At which biaxial strain in the (001) plane does the density of BaZr2PbO6 (Pmm2) reach 7.171 g/cm³, within 0.010 g/cm³? We answer this with calculations using PBEsol in CP2K 2026.2. Runs are available at -3, -2, -1 and 0 % and at no other settings.

We start at 0 % and get 6.985 g/cm³.

The result is too low, and stretching a crystal usually lowers its density. Following that, we choose −2 % for the next run and obtain 7.130 g/cm³.

A straight line through the last two runs reaches the target at about −2.6 %. The nearest available setting is −3 %, which gives 7.176 g/cm³.

This lies within the tolerance, so we are done.